Using PBEsol in ABINIT, I looked for the share of In replaced by Sc at which the band gap of GaIn3O6 (R3) equals 4.339 eV to within 0.200 eV. I could only run the calculations at 0, 33.3, 66.7 and 100 %, so the answer has to come from those settings.

At 33.3 %, the result is 2.406 eV. The result is too low, and I do not yet know which way to turn. At 100 %, I get 4.349 eV. That result lies within the tolerance, so two runs were all it took.